At what biaxial strain in the (100) plane does the volume per atom of W2MoSi6 (C222) come to 13.069 Å³, within 0.030 Å³? To answer this, we carried out r2SCAN calculations with GPAW. Only the settings -1.6, -0.8, 0, +0.8 and +1.6 % are accessible in these calculations.

A first run at 0 % gives 13.388 Å³.

At this point the value is too high. It is known that stretching a crystal usually gives it more volume. Following this, we chose -1.6 %, which gives 13.068 Å³.

With 13.068 Å³ at -1.6 %, the target is met, after two runs.

An interpolation between the runs places the exact target of 13.069 Å³ at about -1.595 %.